## Search among crystals that contain hafnium for a given quasiparticle mass enhancement

Which of 11 crystals that contain hafnium has a quasiparticle mass enhancement of 1.14, within 0.01? The quasiparticle mass enhancement is calculated with PBEsol+DMFT in w2dynamics, one candidate at a time. Geometries: relaxed earlier with r2SCAN. DMFT describes the paramagnet at 600 K. From earlier calculations, the maximum lasting d-shell moment is available for every candidate. These values are tabulated below.

```
candidate  structure  max. lasting moment of a d shell (μB)
Hf3NbN4         Pmmm                                  0.103
HfTaVC3         Imm2                                  0.253
ZrHf2TiO2       C2/m                                  0.071
HfTiWSi6          P2                                  0.000
HfTaMoC3        Imm2                                  0.116
Zr2HfTiN2       Amm2                                  0.079
HfCuN2      I4_1/amd                                  0.022
HfTaV2Ge2       P4mm                                  0.134
HfTiO           P2/c                                  0.057
Hf5TiSi4        P4/m                                  0.338
HfVNi4          Pmmn                                  0.154
```

Among crystals that contain hafnium, earlier results indicate that a larger maximum lasting d-shell moment mostly goes with a larger quasiparticle mass enhancement. The choice of candidates was guided by this.

Starting with Hf3NbN4, a quasiparticle mass enhancement of 1.06 is obtained. To raise the value, HfVNi4 is calculated (maximum lasting d-shell moment 0.154 μB, larger): 1.32. Linear estimate: maximum lasting d-shell moment about 0.119 μB. The closest remaining candidate is HfTaMoC3, at 0.116 μB. Result: 1.07. A straight line through the last two results puts the target at a maximum lasting d-shell moment of about 0.127 μB. Of those left, HfTaV2Ge2 comes nearest (0.134 μB) and gives 1.13. This matches the target within the tolerance, and the search ends with this crystal.